Target: an elastic constant C33 of 343.1 GPa, within 20.0 GPa, among 13 crystals of space group P4/mmm. Candidates are computed one by one using r2SCAN in the unnamed code.

The mean nearest-neighbour distance of each candidate is known from earlier calculations and listed below.

```
candidate  mean nearest-neighbour distance (Å)
TiAlAg2                                 2.7803
ZnCdSn2O4                               2.3846
ZnPt                                    2.6621
SrSn2PbO6                               2.1992
Zr2HfTiN4                               2.2505
TiTaAl2                                 2.8214
InAlN2                                  2.2052
Li5TiAs2N                               2.2046
NbMo3                                   2.7575
HfTaNb2C4                               2.2553
TiNbC2                                  2.1978
HfTiN2                                  2.1974
Lu5Y2GaN8                               2.3078
```

Following earlier results for crystals of space group P4/mmm, in which a larger mean nearest-neighbour distance mostly came with a lower elastic constant C33, the choice is made accordingly. For HfTaNb2C4, the first candidate, the result is 648.6 GPa. Above the target, hence ZnPt next, whose mean nearest-neighbour distance of 2.6621 Å is larger. Result: 235.6 GPa. Too low. Next is ZnCdSn2O4, with the smaller mean nearest-neighbour distance of 2.3846 Å, giving 185.8 GPa. ZnCdSn2O4 took the value further from the target despite its mean nearest-neighbour distance, so the rule of thumb has limits here. We continue. Since the value is too low, we pick Lu5Y2GaN8 with its smaller mean nearest-neighbour distance (2.3078 Å) and obtain 362.6 GPa. The result is within tolerance, so this is the crystal sought, and the search ends after four runs.